Which of the crystals that contain titanium has the wanted density

Which of 13 crystals that contain titanium has a density of 11.717 g/cm³, within 0.300 g/cm³? Candidates are calculated one at a time with PBE in Quantum ESPRESSO 7.5. Already available for every candidate is the mean atomic mass, listed here.

```
candidate           mean atomic mass (u)
SrHfTiSnO6 (F-43m)                 52.87
La2TiSnO6 (R-3)                    54.04
ZrTiS4 (P2_12_12)                  44.56
TiW (P4/mmm)                      115.85
Ti2InS3 (P-3m1)                    51.12
TiTa3NbC5 (R3m)                    74.37
HfTiSi2O8 (I-4m2)                  34.21
YTiO3 (R-3c)                       36.95
TiBe (CsCl type)                   28.44
TiC (WC type)                      29.94
Ti8VAlC3N3 (P3m1)                  33.68
SrTiO3 (P6_3/mmc)                  36.70
ScTi2CuO6 (I-42m)                  30.02
```

Among crystals that contain titanium, a higher mean atomic mass has mostly gone with a higher density in earlier results, so the choice is made with that in mind.

First candidate: TiC, with a density of 4.599 g/cm³. Since this falls short, a candidate with a higher mean atomic mass is chosen: TiW (115.85 u), which returns 11.647 g/cm³. This is the crystal we were looking for, so the search stops here.